The target is a density of 7.53 g/cm³ for Ba2BiSbO6 (R-3), with a tolerance of 0.01 g/cm³. Runs with HSE06 in VASP are made at different values of the biaxial strain in the (0001) plane until it is met. Calculations are available only at -1, -0.5, 0, +0.5 and +1 %.

At 0 %, the first calculation gives 7.45 g/cm³. The value so far is too low. It is known that stretching a crystal usually lowers its density. The next run therefore uses -0.5 %, which gives 7.49 g/cm³.

A linear estimate from the last two results points to about -1.00 %. The closest setting that can be used is -1 %. It yields 7.53 g/cm³. This meets the target of 7.53 g/cm³ within the tolerance. Three runs were needed in total.